### Finding the biaxial strain in the (001) plane that gives Ba2LaNbO6 (C2/m) a chosen density

At which biaxial strain in the (001) plane does the density of Ba2LaNbO6 (C2/m) reach 6.390 g/cm³, within 0.009 g/cm³? Calculations with PET-OMAD-S in UPET answer this. For this question the available settings are -3, -2, -1 and 0 %. No other values can be computed.

At 0 %, the first run yields 6.220 g/cm³. Here the value is too low, and stretching a crystal usually lowers its density. This points to -2 % as the next setting, which yields 6.328 g/cm³.

A straight line through the last two runs reaches the target at about -3.1 %. The nearest available setting is -3 %, which gives 6.393 g/cm³. The result lies within the tolerance, and the search stops here.